This section looks for the thickness of a film with (110) faces at which AlAu2 (I4/mmm) has a work function of 5.131 eV. A deviation of 0.007 eV is allowed. The calculations use LDA in VASP. Results can be computed for 4.7, 7, 9.4 and 11.7 Å, but not for any other setting.

I started at 9.4 Å. This gives 4.992 eV. So far the value is too low. A single run cannot show the direction. The next run is at 7 Å. It gives 5.108 eV.

The last step was in the right direction. More of the same change is needed. The run at 4.7 Å gives 5.132 eV. This result is within the tolerance of the target. The search ends here.

The runs described so far are listed below. The first run is at the top.

```
thickness (Å)	work function (eV)
9.4	4.992
7	5.108
4.7	5.132
```